I searched for the strain along [0001] under uniaxial stress that gave Si2GeC (R3m) a mean nearest-neighbour distance of 2.019 Å within 0.001 Å, calculating each setting with r2SCAN+rVV10 in the unnamed code. The calculations could only be run at -3, -1.5, 0, +1.5 and +3 %.

I started at 0 %, which gave 2.032 Å. Since stretching a crystal usually moves its atoms apart and the current value was too high, the next run went to -1.5 %. That run gave 2.026 Å. The last two runs, joined by a straight line, pointed to about -3.2 %. The closest setting I could use was -3 %, and it gave 2.019 Å. That was within the tolerance of the target, so the search stopped there.

The table below lists every run from above, in the order it was made.

| strain (%) | mean nearest-neighbour distance (Å) |
|---|---|
| 0 | 2.032 |
| -1.5 | 2.026 |
| -3 | 2.019 |